**Selecting among crystals of four elements by maximum zone-centre phonon frequency without LO shift**

There are 11 crystals of four elements to choose from. The aim is a maximum zone-centre phonon frequency without LO shift of 351.6 cm⁻¹, within 10.0 cm⁻¹. Candidates are calculated one after the other with PET-OMat-S in UPET. For every candidate, the mean atomic mass is known beforehand. The following table gives it.

```json
[
  {"candidate": "Cu2GeSnO6 (R3)", "mean atomic mass (u)": 41.4},
  {"candidate": "Ga2In3As3P2 (R3m)", "mean atomic mass (u)": 77.1},
  {"candidate": "HfTiNb2O8 (Pmmm)", "mean atomic mass (u)": 45.0},
  {"candidate": "NbMoSi2Ge2 (F222)", "mean atomic mass (u)": 65.0},
  {"candidate": "GaIn2As2N (P3m1)", "mean atomic mass (u)": 77.2},
  {"candidate": "Sr3TiMoO7 (I4mm)", "mean atomic mass (u)": 43.2},
  {"candidate": "Y3Sc4AlN8 (Pm)", "mean atomic mass (u)": 36.6},
  {"candidate": "BaMn2PbO6 (P-6m2)", "mean atomic mass (u)": 55.0},
  {"candidate": "Zn3Cd3SeS5 (P3m1)", "mean atomic mass (u)": 64.4},
  {"candidate": "Li2TiCoAs2 (P-4m2)", "mean atomic mass (u)": 45.1},
  {"candidate": "YGaInP3 (C2/m)", "mean atomic mass (u)": 61.1}
]
```

Earlier results for crystals of four elements help here. In them, mean atomic mass and maximum zone-centre phonon frequency without LO shift mostly move in opposite directions. The choice of candidate follows from this.

First, Cu2GeSnO6 is calculated. Its maximum zone-centre phonon frequency without LO shift is 626.1 cm⁻¹.

The value is too high. We therefore choose a crystal with a higher mean atomic mass. That crystal is NbMoSi2Ge2, with 65.0 u. It gives 350.4 cm⁻¹.

This value is close enough to 351.6 cm⁻¹. The search is complete after two runs.